We look for the biaxial strain in the (001) plane at which SiO2 (rutile) has a density of 4.46 g/cm³ (to within 0.01 g/cm³), using BKS in LAMMPS 22 Jul 2025. Runs can be performed at -1.5, -0.75, 0, +0.75 and +1.5 %, but not at any intermediate setting.

Starting at 0 %, we obtain 4.36 g/cm³.
Because stretching a crystal usually lowers its density, a value that is too low points toward -1.5 %. That run gives 4.45 g/cm³.
That result meets the target of 4.46 g/cm³ within the tolerance, and we stop after two runs.